Search for a specified volume per atom among crystals of three elements

Calculations with LDA in VASP 6.6.1 are used to search 12 crystals of three elements for a volume per atom of 33.316 Å³, within 0.900 Å³. One candidate is calculated at a time.

The table below lists the known mean atomic mass for each candidate.

```
candidate  structure  mean atomic mass (u)
CdPbTe2         P3m1                 143.7
InAgSe2       I4/mcm                  95.2
ZrTi3O8         C2/m                  30.2
MgCN2       P6_3/mmc                  16.1
GaCuSe2       P4/mmm                  72.8
ZrSi5N8           Pm                  24.6
TaNbRu6       P4/mmm                 110.0
CoNiO2          Pmmm                  37.4
CdHg3Te4       P-43m                 153.1
Bi2Te2S         R-3m                 141.0
InCoNi          P3m1                  77.5
ZrTi3O8         P2/m                  30.2
```

Previous results for crystals of three elements suggest that a higher mean atomic mass is mostly accompanied by a larger volume per atom. The next candidate is chosen on this basis. For TaNbRu6, the first candidate, the calculated volume per atom is 14.075 Å³. With the result too low, a candidate with a higher mean atomic mass is selected, namely CdHg3Te4 at 153.1 u. It yields 33.506 Å³. The search is therefore complete, with this crystal as the result after two runs.